Here is the search for a formation energy of -1.05 eV/atom, within 0.10 eV/atom, among 12 crystals that contain hafnium. The formation energy was calculated for one candidate at a time, with r2SCAN in GPAW. Here are the mean nearest-neighbour distances of the candidates, as known from previous calculations:

| candidate | mean nearest-neighbour distance (Å) |
|---|---|
| HfGeO4 (P-4m2) | 1.9372 |
| ZrHf2NbSi4 (Pmm2) | 2.6637 |
| HfTiMo2Si4 (Pm) | 2.5095 |
| Hf3C2 (P6_3/mmc) | 2.2426 |
| Hf3N4 (C2/m) | 2.1504 |
| SrHfO3 (cubic perovskite) | 2.2318 |
| HfMoS4 (Cmmm) | 2.4311 |
| HfMoCN (P-6) | 2.0980 |
| HfAlCN (R3m) | 2.1796 |
| BaCaZrHfO6 (I-4) | 2.1955 |
| Hf2TiSiO8 (Pm) | 1.9226 |
| HfWSi4 (Amm2) | 2.5795 |

Past results for crystals that contain hafnium show the mean nearest-neighbour distance and formation energy rising together for the most part, with a larger mean nearest-neighbour distance generally meaning a higher formation energy. That shaped the order of the search. First up was BaCaZrHfO6, at -3.57 eV/atom. Since the result is below the target, I picked ZrHf2NbSi4, whose mean nearest-neighbour distance is larger, at 2.6637 Å. It came out at -0.46 eV/atom. A straight line through the last two results puts the target at a mean nearest-neighbour distance of about 2.5749 Å. Of those left, HfWSi4 comes nearest with 2.5795 Å, and it gave -0.16 eV/atom. The value for HfWSi4 moved away from the target rather than towards it, a sign that the mean nearest-neighbour distance alone doesn't decide things. Being above the target, this pointed towards a smaller mean nearest-neighbour distance, so I took HfMoS4 next, with a mean nearest-neighbour distance of 2.4311 Å, and got -1.05 eV/atom. So this is the crystal in question, and the search ended after four runs.